So, for Si3Sn (R3m): which biaxial strain in the (0001) plane brings its volume per atom to 23.55 Å³, to within 0.05 Å³? We'll work it out with PET-OMAD-S, using UPET 0.3.1. The runs are limited to -1.5, -0.75, 0, +0.75 and +1.5 %, with nothing in between.

Our first run is at 0 %, and it comes out at 23.28 Å³. We know that stretching a crystal usually gives it more volume. With the current value too low, the sensible next step is +1.5 %, and that gives 23.79 Å³. If you draw a straight line through the last two points, it reaches the target near +0.79 %. So we go to +0.75 %, the closest available, and get 23.54 Å³. This result meets the target within the tolerance, and with three runs made, we're finished.